The biaxial strain in the (0001) plane at which the volume per atom of MnTl2CoBr6 (P-3m1) reaches 31.540 Å³ within 0.060 Å³ is sought. It is determined by PET-OMat-S calculations with UPET. The settings available for runs are limited to 0, +0.75, +1.5 and +2.25 %.

The first run, at 0 %, gives 30.713 Å³. It is known that stretching a crystal usually gives it more volume. With the current value too low, +1.5 % was therefore chosen next, and 31.543 Å³ was obtained.

The target of 31.540 Å³ is thus met within the tolerance, and the search is concluded after two runs. From interpolation between the runs, about +1.495 % would give exactly 31.540 Å³.